We seek the strain along [111] under uniaxial stress at which SiC (zinc blende) attains a transverse strain of -0.170 %, within 0.020 %, using revPBE calculations in Quantum ESPRESSO. Calculations are, however, available only at -3, -1.5, +1.5 and +3 %, so the answer must be drawn from these settings alone.

The first run, at -3 %, gives 0.296 %. It is known that a crystal that is stretched in one direction usually shrinks across it. As the result obtained so far is too high, the search moves accordingly to +1.5 %, where the value is -0.117 %.

Continuing in the same direction to +3 %, one obtains -0.215 %. Thus no available setting reproduces the target of -0.170 % to within the tolerance. It lies between the values obtained for the adjacent settings +1.5 % and +3 %. The closer is +3 %, with -0.215 %, and interpolating in a straight line between the two gives about +2.3 %.